### Finding the biaxial strain in the (111) plane that gives CuI (zinc blende) a target minimum direct gap

The minimum direct gap of CuI (zinc blende) should come to 1.40 eV, within 0.01 eV. I search over the biaxial strain in the (111) plane, with PBE in SIESTA. The available settings are -2, -1, 0, +1 and +2 %, and nothing in between.

First run, at −2 %: 1.44 eV.
Since the first run sat at an extreme setting and gave too high a value, only one direction is left to search. The next run used 0 %. It gave 1.40 eV.
This is close enough to 1.40 eV. The search ends after two runs.